Search over biaxial strain in the (0001) plane for Si3Ge (R3m): the in-plane stress should come to 2.054 GPa within 0.400 GPa. Calculations: PBE, the unnamed code. The available settings are -2, -1, +1 and +2 %, and no runs can be made at other values.

First run at +2 %: 3.659 GPa.

The value so far is too high. Since more stretching needs more tensile stress, the next setting is +1 %, which gives 1.904 GPa.

That lies close enough to the target of 2.054 GPa, and the search stops here after two runs.

Exactly 2.054 GPa corresponds to about +1.09 %, by interpolation.